Among 12 crystals of three elements, I looked for one with a minimum direct gap of 1.210 eV, give or take 0.070 eV. Each candidate was calculated separately with MS2 in GPAW. Structural relaxation was done separately, with rev-vdW-DF2, before any of these values were calculated.

These are the candidates, along with their mean atomic mass, which is already known:

| candidate | structure | mean atomic mass (u) |
|---|---|---|
| Mn4Te3Se | P4mm | 85.2 |
| GeBi4Te7 | P-3m1 | 150.1 |
| Hf2TiS6 | C2/m | 66.4 |
| Zr2SeS3 | P3m1 | 59.6 |
| PbZrO3 | P4mm | 69.3 |
| GeSnO2 | Cmc2_1 | 55.8 |
| MoTeSe | P3m1 | 100.8 |
| Ge2SeS | P2_1/m | 64.1 |
| GePbO2 | P4/nmm | 78.0 |
| TiSn2S6 | C2/m | 53.1 |
| Zn4Te3Se | P4mm | 90.4 |
| PbTiO3 | P4mm | 60.6 |

Looking at earlier results for crystals of three elements, those with a higher mean atomic mass tend to have a smaller minimum direct gap. I used that to pick candidates.

The first calculation is for Zr2SeS3. It gives 1.302 eV. That's above the target. Next is Ge2SeS, whose mean atomic mass is higher at 64.1 u, and it gives 1.225 eV. It's within the tolerance, so this is the one. Total: two runs.